**A wanted density and where to find it among crystals that contain aluminium**

We now ask which of 13 crystals that contain aluminium has a density of 5.296 g/cm³, within 0.200 g/cm³, calculating the density for one candidate at a time with r2SCAN in the unnamed code.

To steer the search we use the mean atomic mass, which is already known for every candidate, as shown in the table below.

```
candidate	structure	mean atomic mass (u)
Al4CuAu	Cmme	61.41
Al3Ni2Ag3	P4mm	65.24
AlWS4	C2/m	56.51
BaCa3Nb2Al2O12	I4mm	34.47
YAlSi2O7	C2	25.82
AlGa4As2P3	R3m	54.86
Al3NiCuIr	P4mm	65.90
AlGaIn2Se3S3	P1	65.94
Al2CuRh3	P4/mmm	71.04
Hf2AlSi2	Immm	88.03
ZnAlAsS	R3m	49.84
YScAlInO6	R3	37.17
AlIn2N3	Immm	49.77
```

Earlier results for crystals that contain aluminium show that those with a higher mean atomic mass mostly have a higher density, and this guides our choice among the candidates. The search opens with Al2CuRh3, whose calculated density is 9.052 g/cm³. This is too high, so a crystal with a lower mean atomic mass is chosen next: YScAlInO6, with a mean atomic mass of 37.17 u. It gives 5.398 g/cm³. That falls within the tolerance, so the search ends here with this crystal after two runs.